# Target transverse strain for GaIn2Sb2P (I-4m2) and the strain along [001] under uniaxial stress that gets there

The question is at what strain along [001] under uniaxial stress the transverse strain of GaIn2Sb2P (I-4m2) reaches -0.599 %, to within 0.070 %. It is answered by calculations with r2SCAN in the unnamed plane-wave code. We can run at -2, -1, +1 and +2 % and at no other settings.

First run at -2 %: 0.681 %.

Because a crystal that is stretched in one direction usually shrinks across it, and the current value is too high, -1 % is the setting to try next. It gives 0.333 %.

On a straight line through the last two results, the target would lie at about +1.7 %. The nearest setting to hand is +2 %. It gives -0.622 %.

That is within the tolerance of the target, so the search stops here after three runs.

For the record, every run described above, oldest first:

| strain (%) | transverse strain (%) |
|---|---|
| -2 | 0.681 |
| -1 | 0.333 |
| 2 | -0.622 |